# Crystals that contain copper: screening by minimum optical phonon frequency

Target: a minimum optical phonon frequency of 85 cm⁻¹ (within 5 cm⁻¹) among 16 crystals that contain copper. Candidates are calculated one at a time with PBEsol using VASP.

For each candidate, the volume per atom is known from earlier calculations:

| candidate | volume per atom (Å³) |
|---|---|
| InCuAg2 (I4/mmm) | 16.42 |
| CuAg2Sn (P3m1) | 17.58 |
| InCuAu (half-Heusler) | 19.58 |
| NbAlCoCu (P4mm) | 13.02 |
| Cu3AuSn4 (P-3m1) | 19.31 |
| Al2CdCu (P-3m1) | 18.11 |
| Sc3AlCu2 (P4/mmm) | 17.39 |
| Cu2AuSb (F-43m) | 16.32 |
| NiCu2 (Immm) | 10.96 |
| K3Cu3As2 (R-3m) | 23.79 |
| AlNiCu (P3m1) | 12.06 |
| CuPdSb2 (P-3m1) | 19.61 |
| AlCuRu (half-Heusler) | 14.71 |
| Cu2HgSiTe4 (I-42m) | 27.38 |
| GaCu2 (I4/mmm) | 12.46 |
| Cu3AsSe4 (P-43m) | 21.08 |

The candidates are crystals that contain copper. Earlier results for crystals that contain copper indicate that a larger volume per atom mostly comes with a lower minimum optical phonon frequency, and this guides which candidate is tried.

The first candidate is NiCu2, with a minimum optical phonon frequency of 166 cm⁻¹.

The result exceeds the target. Next is Al2CdCu, whose volume per atom is larger at 18.11 Å³, and it gives 84 cm⁻¹.

Al2CdCu meets the target with 84 cm⁻¹, after two runs.